# Density of Mo2TeSe3 (Imm2) against biaxial strain in the (010) plane, aiming for a target value

Aim: find the biaxial strain in the (010) plane at which Mo2TeSe3 (Imm2) has a density of 7.46 g/cm³, within 0.01 g/cm³. The runs use PBE+D3(BJ) in VASP. The set-up allows -0.75, 0, +0.75 and +1.5 % only, so any answer has to come from one of these.

Starting at 0 %, the result is 7.38 g/cm³.
Current result too low. Physically, stretching a crystal usually lowers its density. That points towards −0.75 %, which returns 7.46 g/cm³.
That is near enough to 7.46 g/cm³. Search finished after two runs.